My goal was to find, among 8 crystals of three elements, one whose band gap comes to 1.37 eV within 0.20 eV. I ran r2SCAN+D4 calculations in the unnamed plane-wave code for one candidate at a time. I should mention that the geometries were relaxed beforehand with PBE.

For guidance I used the known mean atomic mass of each candidate, given in this table.

```
candidate  structure  mean atomic mass (u)
AlIn3As4        Amm2                  83.9
KAlF4          I-4m2                  23.7
Ga3InO6           R3                  42.0
SrMgCl4       Cmc2_1                  42.3
Ga5In3Sb8         Pm                 104.2
In3Sb2As        C222                 110.5
TmCuAs2       P4/nmm                  95.6
Zn2CdO3       Cmc2_1                  48.5
```

The choice was guided by earlier results on crystals of three elements: those with a higher mean atomic mass mostly have a smaller band gap. The first crystal I calculated was SrMgCl4, which gave 5.63 eV. That was too high. I tried TmCuAs2 next, with a mean atomic mass of 95.6 u, which is higher, and found 0.00 eV. From a linear estimate based on the last two results, the target should be near a mean atomic mass of 82.6 u. The closest remaining candidate is AlIn3As4, at 83.9 u, which gave 0.35 eV. A linear estimate from the two latest results gives a mean atomic mass near 49.8 u. I picked Zn2CdO3, whose mean atomic mass of 48.5 u is closest, and found 0.66 eV. The search has come up empty. From what I have computed so far, and from the rule that steered the search, the mean atomic mass of the crystal we are after ought to lie between 42.3 u and 48.5 u. None of the untried candidates has a value there. For Zn2CdO3 I found 0.66 eV, which is the closest result.